At what biaxial strain in the (001) plane does the in-plane stress of YSe (rock salt) come to -6.018 GPa, give or take 0.500 GPa? This search answers the question with r2SCAN+SOC calculations run in VASP. Runs are available at -2.4, -1.2, +1.2 and +2.4 % and at no other settings.

Starting at +2.4 %, we get a result of 4.533 GPa. The value obtained so far is too high. Since more stretching needs more tensile stress, the next run uses +1.2 %, which gives 2.445 GPa. A straight line through the last two runs reaches the target at about -3.7 %. The nearest available setting is -2.4 %, which gives -6.280 GPa. The result is close enough to the target of -6.018 GPa, and no further runs are needed.

Each of the runs above appears in the table below, in the order it was made.

```
strain (%)	in-plane stress (GPa)
2.4	4.533
1.2	2.445
-2.4	-6.280
```